**Finding the number of layers at which As (R-3m) reaches a target energy above the bulk**

Using PET-OMat-S+D3(BJ) in UPET, we search for the number of layers at which the energy above the bulk of As (R-3m) equals 0.832 J/m² to within 0.002 J/m². The only settings at which we can run the calculation are 1, 2, 3 and 4 layers.

Our first run is made at 2 layers and returns 0.768 J/m².

Since the result is too low and one point does not reveal the direction, we try 3 layers next and obtain 0.827 J/m².

Since the last step helped but did not reach the target, we go further, to 4 layers, where the calculation gives 0.831 J/m².

That falls within the tolerance, so no further runs are needed, and the search is complete after three runs.

To summarise the procedure, the table lists every run described so far, in the sequence in which it was performed.

\begin{tabular}{lr}
\hline
layers & energy above the bulk (J/m²) \\
\hline
2 & 0.768 \\
3 & 0.827 \\
4 & 0.831 \\
\hline
\end{tabular}